Finding the biaxial strain in the (111) plane that gives AlNi (CsCl type) a chosen strain normal to the plane

This section follows a search for the biaxial strain in the (111) plane at which the strain normal to the plane of AlNi (CsCl type) equals −0.470 % within 0.070 %, using rSCAN in VASP. It is worth keeping in mind that the runs are limited to a fixed set of settings, namely -1.5, -0.75, +0.75 and +1.5 %.

The search begins at +0.75 %, where the value is −0.339 %.

Our current result is too high. We know from physics that a crystal that is stretched in a plane usually gets thinner across it. This points to +1.5 % as the next setting, and the calculation gives −0.679 %. The settings +0.75 % and +1.5 % are neighbours in the available range, and the target of −0.470 % lies between their results, yet neither result falls within the tolerance. The closer of the two is +0.75 %, with −0.339 %. A straight line between the two results reaches the target at about +1.04 %.